We search 11 crystals that contain copper for a density of 5.117 g/cm³, allowing a tolerance of 0.100 g/cm³. Each candidate is treated individually with UPET 0.3.1 at the PET-OMat-S+D3(BJ) level. The following table gives the known mean atomic mass for all candidates.

```
candidate           mean atomic mass (u)
ScZnCuSe3 (Cm)                     68.47
BaCu2S2 (I4/mmm)                   65.71
GaCuSeS (Cc)                       61.08
Cu2HgGeTe4 (I-42m)                113.84
GaInCu2O4 (R-3m)                   46.95
GaCuW2O8 (P2)                      52.41
CuSnH12N2O6 (P-1)                  14.47
GaCuTe2 (I-42d)                    97.12
CaCu2O2 (I4_1/amd)                 39.83
SrCu2B2O6 (I4/mcm)                 30.21
InCuF4 (C2/m)                      42.39
```

For crystals that contain copper, prior data suggest that the mean atomic mass and the density rise together: a higher mean atomic mass mostly coincides with a higher density. This relation is used to guide the search.

We begin with GaCuW2O8, for which the density comes out as 7.894 g/cm³. With the result too high, CuSnH12N2O6 is selected for its lower mean atomic mass (14.47 u). Its calculated value is 3.146 g/cm³. Drawing a straight line through the last two points, the target corresponds to a mean atomic mass near 30.22 u. Of those left, SrCu2B2O6 is closest at 30.21 u, and its result is 4.063 g/cm³. From a straight line through the last two results, a mean atomic mass of about 48.30 u is expected to meet the target. The remaining candidate nearest to this is GaInCu2O4, at 46.95 u, giving 6.238 g/cm³. The linear estimate based on the preceding two results gives a mean atomic mass of roughly 38.32 u. We therefore calculate CaCu2O2 (39.83 u), the closest remaining candidate, and obtain 5.176 g/cm³. With this result, the desired crystal has been found after five runs in total.